We determine the strain along [11-20] under uniaxial stress at which the minimum direct gap of InSe (P-6m2) reaches 0.731 eV within 0.010 eV, using r2SCAN+D3(BJ) calculations in VASP 6.6.1. We considered exclusively the values 0, +1.2, +2.4 and +3.6 %.

The first run, at 0 %, gives 0.821 eV.

Starting from the outermost setting produced a result that was too high. This leaves one side of the range, and +1.2 % is tried next, giving 0.735 eV.

Reaching 0.735 eV at +1.2 %, the calculation meets the target.